A search over biaxial strain in the (001) plane for the wanted maximum atomic spin moment of Al6CoNi5 (P2/m)

Here is the question. At which biaxial strain in the (001) plane does the maximum atomic spin moment of Al6CoNi5 (P2/m) reach 0.15 μB, within 0.01 μB? We answer it with PBE calculations in Quantum ESPRESSO. There are runs at -2.4, -1.6, -0.8 and 0 %. Those are the only settings we can use.

The search begins at 0 %, which gives 0.33 μB.

With the extreme setting yielding an excessive value in the first run, the remaining candidates all lie on a single side. The subsequent calculation at −1.6 % returns 0.15 μB.

That result falls inside the tolerance. The search ends here, with two runs in total.